The question is which biaxial strain in the (001) plane brings the volume per atom of Zr2TiNbSi4 (Pmmm) to 15.75 Å³ within 0.04 Å³. It is answered by runs with PBEsol in VASP. Results can be obtained at -2.4, -1.2, 0, +1.2 and +2.4 % only.

The search begins at 0 %, which gives 16.13 Å³. So far the value is too high. It is known that stretching a crystal usually gives it more volume. This points to -2.4 % as the next setting. The result is 15.75 Å³. This is within the tolerance. The search ends.